For Sc2O3 (R-3c) we are looking for the share of Sc replaced by Ga that gives a volume per atom of 10.78 Å³, with a tolerance of 0.06 Å³. The calculations use r2SCAN in the unnamed code. The list of possible settings is short: 0, 37.5, 50, 75 and 100 %. Nothing outside that list can be run.

Starting at 0 %, we get 11.68 Å³. Since the first run sat at one end of the range and its value was already too high, there is only one direction left to go. So we move to 37.5 %, which gives 10.88 Å³. The direction was right, the step was too small. So we continue to 75 % and get 10.14 Å³. With the target between the results at 37.5 % and 75 %, the natural next step is 50 %, which gives 10.60 Å³. So the search ends without a setting that works. The results for 37.5 % and 50 % sit on either side of 10.78 Å³, and each is outside the tolerance. Of the two, 37.5 % comes closest, with 10.88 Å³. Drawing a straight line between them, we would reach the target at roughly 42 %.